# Fermi velocity of AlSb (R-3m) as a function of pressure

The aim here is to find the pressure at which AlSb (R-3m) has a Fermi velocity of 14.5 ×10⁵ m/s, give or take 0.1 ×10⁵ m/s. Each run uses r2SCAN in GPAW 26.7.0. Runs can be done only at 0, 2, 4 and 8 GPa, and at no other settings.

First up is 0 GPa, giving 14.0 ×10⁵ m/s.

Run one used an extreme setting, and its value was too low. That leaves settings on one side only, and 2 GPa comes next, giving 14.5 ×10⁵ m/s. That falls within tolerance, which finishes the search in two runs.